Finding the biaxial strain in the (001) plane at which Al3NiCuRu3 (Amm2) reaches a target density

Using MACE-MPA-0 in MACE 0.3.16, we look for the biaxial strain in the (001) plane that brings the density of Al3NiCuRu3 (Amm2) to 8.050 g/cm³, within 0.008 g/cm³. We're limited here, because the only settings available for a run are -0.5, 0, +0.5 and +1 %.

First we try 0 %. That gives 8.002 g/cm³. The value so far is too low, and since stretching a crystal usually lowers its density, the next setting to try is -0.5 %, which gives 8.054 g/cm³.

That is within the tolerance of the target, so the search stops here. Interpolated between the runs, the setting for exactly 8.050 g/cm³ would be about -0.462 %.